At which strain along [010] under uniaxial stress does the density of CuAuSn2 (Pmma) come to 9.480 g/cm³, within 0.007 g/cm³? The question is addressed by calculations with PBE, carried out in VASP. Runs can be carried out at -3, -1.5, 0, +1.5 and +3 %, and at no other settings.

The first run, at 0 %, gives 9.527 g/cm³. As the result is too high and stretching a crystal usually lowers its density, the search moves to +3 %. That run gives 9.476 g/cm³. With this value inside the tolerance, no further runs are needed.